Screening crystals that contain zinc for a target maximum atomic spin moment

Calculations with PBE in VASP, done for one candidate at a time, are used to find which of 14 crystals that contain zinc has a maximum atomic spin moment of 3.052 μB, within 0.100 μB.

For each candidate, earlier calculations provide the mean nearest-neighbour distance:

| candidate | mean nearest-neighbour distance (Å) |
|---|---|
| MnZnTe2 (Cm) | 2.68 |
| DyZn (CsCl type) | 3.13 |
| Zn3CuO4 (P3m1) | 1.99 |
| Mn2Zn2Te3Se (P3m1) | 2.82 |
| Mn3ZnC (Pm-3m) | 2.09 |
| Zn2CdCuO4 (Pm) | 2.02 |
| Mn2ZnPd (P4/mmm) | 2.66 |
| K4MnZnTe4 (I222) | 3.07 |
| TiZnSn (P6_3/mmc) | 2.77 |
| MnZn2Te3 (Imm2) | 2.69 |
| ZnCdNiO3 (Imm2) | 2.02 |
| ZnNi2O4 (spinel) | 1.97 |
| ZnCo3N (Pm-3m) | 2.03 |
| Zn4Fe3Cu (Im-3m) | 2.56 |

For crystals that contain zinc, earlier results point to a trend: a larger mean nearest-neighbour distance mostly comes with a larger maximum atomic spin moment. The choice of candidates follows it. First comes Mn2Zn2Te3Se, whose maximum atomic spin moment comes out as 4.200 μB. Too high. Moving to a smaller mean nearest-neighbour distance, the next choice is Zn4Fe3Cu (2.56 Å), which yields 2.400 μB. Linear estimate from the last two results: a mean nearest-neighbour distance of about 2.65 Å. Nearest among those left is Mn2ZnPd with 2.66 Å. Its result is 3.665 μB. In total, three runs were made. The results of those runs and the rule used to choose candidates suggest that the wanted crystal should have a mean nearest-neighbour distance from 2.56 Å to 2.66 Å. No candidate left untried lies in that range. The closest result was 3.665 μB, for Mn2ZnPd.